Objective: the share of Cl replaced by Br at which KLaCl4 (R-3m) has a lattice parameter a of 5.163 Å, to within 0.009 Å. Method: PET-MAD-S 1.6+D3(BJ) as implemented in UPET 0.3.1. Calculations are available only at the following settings: 0, 25, 50, 75 and 100 %.

The first setting, 75 %, yields 5.199 Å.

Too high. To determine the trend, a second run is made at 100 %, yielding 5.342 Å.

The result moved further from the target, so the setting is reversed to 25 %, yielding 5.167 Å.

This agrees with the target within the tolerance. The search ends after three runs.